Runs with LDA in GPAW were used to locate the biaxial strain in the (001) plane at which the density of MnCrTe2 (Pnnm) equals 7.87 g/cm³ to within 0.01 g/cm³. Runs are restricted to the following settings: -0.75, 0, +0.75 and +1.5 %.

The first run is at 0 % and gives 7.94 g/cm³. So far the value is too high. The next setting follows from the fact that stretching a crystal usually lowers its density, which points to +0.75 %. Its result is 7.87 g/cm³. With this result inside the tolerance, the search is complete after two runs.